**Selecting one of the films with (11-20) faces by its ionisation energy**

The search looks among 11 films with (11-20) faces for one with an ionisation energy of 6.665 eV, within 0.060 eV. Each candidate is calculated in turn with PBE in GPAW.

Earlier calculations provide the band gap of all candidates. They are collected in the table below.

| candidate | crystal structure | film | band gap (eV) |
|---|---|---|---|
| Tl3ICl2(11-20) | P-6m2 | 4.6 Å | 2.8 |
| HfAl2CdO6(11-20) | P-3m1 | 6.8 Å | 2.1 |
| MgCd3Te2Se2(11-20) | P3m1 | 6.8 Å | 1.8 |
| MgSiO3(11-20) | R-3 | 9.6 Å | 3.5 |
| ZnSiN2(11-20) | R3m | 6.2 Å | 1.4 |
| Zn2Hg2SeS3(11-20) | P3m1 | 10.2 Å | 1.2 |
| AlB2AsP2(11-20) | P3m1 | 8.7 Å | 0.5 |
| AlGaBiSb(11-20) | R3m | 9.0 Å | 0.6 |
| SrCaBr4(11-20) | R-3m | 10.4 Å | 3.7 |
| Mg2GeSe3(11-20) | P-3m1 | 7.9 Å | 1.2 |
| SiGe(11-20) | R3m | 9.9 Å, H-capped | 1.0 |

For films with (11-20) faces, earlier results link a larger band gap with a higher ionisation energy in most cases. The choice of the next candidate followed this rule.

The search begins with Mg2GeSe3(11-20), which gives 4.866 eV.

The result is below the target. So the next candidate has a larger band gap: MgSiO3(11-20), at 3.5 eV. It gives 6.687 eV.

This is the crystal that was looked for. No further crystals were checked.